Which of 11 crystals that contain platinum has a longitudinal speed of sound of 2.87 km/s, within 0.08 km/s? The longitudinal speed of sound is calculated with LDA in SIESTA for one candidate at a time. The following table gives the known mean atomic mass of every candidate.

```json
[
  {"candidate": "Pt2NCl (P-4m2)", "mean atomic mass (u)": 109.90},
  {"candidate": "PtTe2 (Pa-3)", "mean atomic mass (u)": 150.09},
  {"candidate": "Al2Pt (antifluorite)", "mean atomic mass (u)": 83.01},
  {"candidate": "LiMgPtSn (F-43m)", "mean atomic mass (u)": 86.26},
  {"candidate": "CoPtGe2 (P2_1)", "mean atomic mass (u)": 99.82},
  {"candidate": "PtPb2 (fluorite)", "mean atomic mass (u)": 203.16},
  {"candidate": "NiPtMo (Imm2)", "mean atomic mass (u)": 116.57},
  {"candidate": "YPtBi (half-Heusler)", "mean atomic mass (u)": 164.32},
  {"candidate": "ZnNiPt2 (C2/m)", "mean atomic mass (u)": 128.56},
  {"candidate": "PtPb2 (P-3m1)", "mean atomic mass (u)": 203.16},
  {"candidate": "NiPt3 (Cu3Au type)", "mean atomic mass (u)": 160.98}
]
```

For crystals that contain platinum, earlier results indicate that the mean atomic mass and the longitudinal speed of sound mostly move in opposite directions: a higher mean atomic mass tends to accompany a smaller value of longitudinal speed of sound. The choice of candidates follows this.

1. For CoPtGe2, the first candidate, the calculation gives 4.04 km/s.
2. To bring the value down, the next candidate is NiPt3, with a higher mean atomic mass of 160.98 u. Its result is 4.71 km/s.
3. The result for NiPt3 moved away from the target, against the rule of thumb, so the mean atomic mass does not account for everything. The search continues. Because the result is too high, PtPb2 (fluorite) is calculated next. Its mean atomic mass of 203.16 u is higher, and it yields 2.86 km/s.

The crystal therefore meets the requirement, and no further candidate is examined.